### Which strain along [010] under uniaxial stress gives MgZn2O3 (Imm2) the wanted uniaxial stress

At which strain along [010] under uniaxial stress does the uniaxial stress of MgZn2O3 (Imm2) reach 0.75 GPa, within 0.20 GPa? This is answered with rigid-ion Morse calculations in LAMMPS 22 Jul 2025. Calculations can be carried out only at the following settings: -2, -1, +1 and +2 %.

At -1 %, the first run gives -0.97 GPa. Because more stretching needs more tensile stress, a value that is too low indicates which side to search next. The choice is +2 %, giving 1.65 GPa.

Drawing a straight line through the last two results points to about +1.0 %. At +1 %, the nearest setting available, the result is 0.89 GPa. This meets the target of 0.75 GPa within the tolerance, and no further runs are needed after three runs.